### Selection among crystals that contain gallium by minimum direct gap

Among 11 crystals that contain gallium, one with a minimum direct gap of 0.61 eV to within 0.10 eV is sought. Candidates are calculated one after another, using HSEsol in the unnamed plane-wave code. The crystal structures had been relaxed beforehand with PBE.

For each candidate, the mean atomic mass is known in advance. The values are as follows.

```
candidate      structure  mean atomic mass (u)
Sc3GaN4           I4/mmm                  32.6
YAlGa2N4              Cm                  38.9
Al4GaAs4P            R3m                  50.8
Al3Ga2Sb2P3          R3m                  55.7
Ga4GeS8             C2/m                  46.8
GaInCdO4             R3m                  51.6
GaIn3O6               R3                  51.0
Ga2O3               C2/m                  37.5
GaN            rock salt                  41.9
AlGa2In3As3P3       P31m                  69.0
GaAlN2                Cm                  31.2
```

Earlier results for crystals that contain gallium show that those with a higher mean atomic mass mostly have a smaller minimum direct gap. This guides the choice of candidates.

1. For the first candidate, GaN, the minimum direct gap comes out as 3.57 eV.
2. The result is too high. The next candidate therefore has a higher mean atomic mass: AlGa2In3As3P3, at 69.0 u, which gives 0.60 eV.

With this result the target of 0.61 eV is met within the tolerance, and the search among the crystals ends here.